**Searching crystals of two elements for a target maximum zone-centre phonon frequency without LO shift**

Here we go through 12 crystals of two elements, calculating the maximum zone-centre phonon frequency without LO shift of one at a time with revPBE in SIESTA, until one reaches 319 cm⁻¹ within 30 cm⁻¹. Each candidate's mean atomic mass is available in advance, as listed below.

| candidate | structure | mean atomic mass (u) |
|---|---|---|
| GaAs | zinc blende | 72 |
| TiAl | P4/mmm | 37 |
| ScAu2 | I4/mmm | 146 |
| TiFe | CsCl type | 52 |
| LaH3 | Fm-3m | 35 |
| PdPt | P4/mmm | 151 |
| InSi | rock salt | 71 |
| AlRh | CsCl type | 65 |
| LiAl | Fd-3m | 17 |
| CoCu2 | P-3m1 | 62 |
| GaRu | CsCl type | 85 |
| SiO2 | P3_221 | 20 |

Among crystals of two elements, a higher mean atomic mass has in earlier results mostly gone with a lower maximum zone-centre phonon frequency without LO shift, and we use this to pick the next candidate.

1. For TiFe, the first candidate, the maximum zone-centre phonon frequency without LO shift is 223 cm⁻¹.
2. The result is below the target. Next is LaH3, with a lower mean atomic mass of 35 u, which gives 934 cm⁻¹.
3. We need a lower value, so we choose TiAl with its higher mean atomic mass of 37 u. It gives 302 cm⁻¹.

This crystal is the one we were looking for.